**Searching crystals of the CsCl type that contain gold for a target maximum zone-centre phonon frequency without LO shift**

Among 9 crystals of the CsCl type that contain gold, one with a maximum zone-centre phonon frequency without LO shift of 189 cm⁻¹ (tolerance 8 cm⁻¹) is sought. Each candidate is calculated separately, PBE in Quantum ESPRESSO 7.5. Known volumes per atom of the candidates, from earlier calculations:

```
candidate  volume per atom (Å³)
AuPd                       16.7
CdAu                       19.5
LiAu                       15.3
MnAu                       16.6
CsAu                       41.5
YAu                        23.4
MgAu                       18.0
BeAu                       13.0
RbAu                       36.9
```

Earlier results for crystals of the CsCl type that contain gold show that those with a larger volume per atom mostly have a lower maximum zone-centre phonon frequency without LO shift. This guides the choice of the next candidate. Starting with CdAu: 109 cm⁻¹. To bring the value up, BeAu is chosen for its smaller volume per atom (13.0 Å³). Result: 254 cm⁻¹. From the last two results on a straight line, the target lies at about 15.9 Å³ in volume per atom. The run on LiAu (15.3 Å³) gives 324 cm⁻¹. The result for LiAu moved away from the target, against the rule of thumb. Volume per atom is not all that counts. The search continues. To bring the value down, MgAu is chosen for its larger volume per atom (18.0 Å³). Result: 190 cm⁻¹. This crystal matches the target within the tolerance, which ends the search after four runs.